## Looking through films with (110) faces that contain tin for a set work function

Among 16 films with (110) faces that contain tin, we look for a work function of 4.02 eV, within 0.05 eV. Calculations with PBE in GPAW 26.7.0 handle one candidate at a time.

The following table shows the mean nearest-neighbour distance of each candidate. These values come from earlier calculations.

```
candidate         crystal structure                     film  mean nearest-neighbour distance (Å)
CuSnAs2(110)                  I-42d                    4.1 Å                               2.4098
Lu3AuHg2Sn3(110)                  –   7 Å, Hg at the surface                               2.9015
CuSn4(110)                     Ccce                    8.5 Å                               2.7045
Sn(110)                      I4/mmm                   10.3 Å                               3.2033
Li2Lu3AuSn3(110)                  –   7 Å, Li at the surface                               2.7907
ScAuSn(110)            half-Heusler                   11.5 Å                               2.7796
W2Si2GeSn(110)                    –   9 Å, Sn at the surface                               2.6139
AlCuSn(110)                       –   8 Å, Sn at the surface                               2.5096
MnNi2Sn(110)                Heusler                    8.6 Å                               2.5418
LuAuSn(110)                       –   7 Å, Au at the surface                               2.8694
Li2AgSn(110)                Heusler                    4.6 Å                               2.8108
Al3Cu5Sn2(110)                    –  10 Å, Sn at the surface                               2.5921
GaCo2Sn(110)                 P4/mmm                    4.3 Å                               2.5515
SnSb(110)                    P4/mmm                    8.7 Å                               2.9407
VCo2Sn(110)                 Heusler                    6.4 Å                               2.5093
TiSnTe4(110)                   Imma                   11.4 Å                               2.7471
```

Earlier results for films with (110) faces that contain tin show a pattern. Those with a larger mean nearest-neighbour distance mostly have a smaller work function. That helps steer the search.

We start with W2Si2GeSn(110). The calculation gives 4.40 eV. That is too high, so the next candidate should have a larger mean nearest-neighbour distance. The choice is ScAuSn(110), whose mean nearest-neighbour distance is 2.7796 Å. It gives 4.15 eV. A straight line through the last two results puts the target at a mean nearest-neighbour distance of about 2.8658 Å. Of the candidates left, LuAuSn(110) comes nearest, at 2.8694 Å. It gives 4.21 eV. Against expectation, the result for LuAuSn(110) drifts away from the target. So the mean nearest-neighbour distance is only part of the picture. The search carries on. To bring the result down, I turned to Lu3AuHg2Sn3(110), which has a larger mean nearest-neighbour distance of 2.9015 Å. Its result is 4.24 eV. The guide misleads here. The result for Lu3AuHg2Sn3(110) moved away from the target, showing that the mean nearest-neighbour distance is not everything. We keep going. Since the value is too high, the next crystal should have a larger mean nearest-neighbour distance. The choice is SnSb(110), at 2.9407 Å, and it yields 3.98 eV. This crystal matches 4.02 eV closely enough. The search is over.